The question is which pressure gives CS2 (Cmce) a lattice parameter a of 5.4818 Å, allowing a deviation of 0.0600 Å. I answer it with VASP 6.6.1, at the HSE06+D3 level. The available settings are limited to 0, 1.5, 3 and 6 GPa. No other settings can be run.

The run at 3 GPa comes first and gives 5.7816 Å. Because pressure usually shortens the lattice parameters, a value that is too high tells me which side to search. I choose 6 GPa and obtain 5.4685 Å. With this value inside the tolerance, the search is complete after two runs.